One candidate at a time, WC calculations in SIESTA 5.4.2 give the Debye temperature of 10 crystals of space group Cmmm, until one reaches 238 K within 10 K.

Earlier calculations give the volume per atom of each candidate, listed below.

| candidate | volume per atom (Å³) |
|---|---|
| Hg4TeSe3 | 24.40 |
| Na2YTe2F | 27.91 |
| Al3Ga | 16.44 |
| In3Pb | 27.29 |
| Pb4TeSe3 | 30.25 |
| Al3In | 18.77 |
| RuWO4 | 10.81 |
| LiAg2Br3 | 22.71 |
| Al3Sn | 19.41 |
| MgAl3 | 17.69 |

The choice of candidate follows a trend from earlier results for crystals of space group Cmmm: where the volume per atom is larger, the Debye temperature is mostly lower.

The search starts with Pb4TeSe3, which gives 206 K. The result lies below the target. Next is Na2YTe2F, whose volume per atom of 27.91 Å³ is smaller, and the calculation gives 244 K. This crystal meets the target of 238 K, found after two runs.